# Screening crystals that contain aluminium by bulk modulus

Question: which of 14 crystals that contain aluminium has a bulk modulus of 53 GPa, within 6 GPa? The bulk modulus is calculated one candidate at a time with PBEsol in the unnamed plane-wave code. The candidates and their formation energies, as found in earlier calculations, are as follows.

| candidate | formation energy (eV/atom) |
|---|---|
| NbAl5Rh4 (P4/mmm) | -0.930 |
| AlGa3O6 (Cm) | -2.219 |
| Zr3Al3Ag2Pd (P-62m) | -0.477 |
| Mg2AlAgTe4 (I-42m) | -0.555 |
| Al2Ga2SiO8 (C2/m) | -2.528 |
| AlAgHg2Se4 (I-42m) | -0.385 |
| TiAlCuRh (P4mm) | -0.567 |
| AlGaAu (R-3m) | -0.341 |
| Al3Ga2As5 (R3m) | -0.386 |
| AlGaIn2Sb4 (P-4m2) | -0.077 |
| Al4Rh3Ru (Im-3m) | -1.026 |
| TaAl6W (P4/mmm) | -0.215 |
| AlCu2AgTe4 (I-42m) | -0.122 |
| NbAl10W (P312) | -0.194 |

The choice of candidates follows a trend seen earlier for crystals that contain aluminium. Those with a higher formation energy mostly have a lower bulk modulus.

1. First candidate: Al4Rh3Ru, bulk modulus 216 GPa.
2. Above target. Next is AlGaIn2Sb4, with a higher formation energy of -0.077 eV/atom: 46 GPa.
3. Drawing a straight line through the last two results gives about -0.116 eV/atom for the formation energy. Of those left, AlCu2AgTe4 (-0.122 eV/atom) is nearest: 58 GPa.

This crystal meets the target within the tolerance. The search stops here.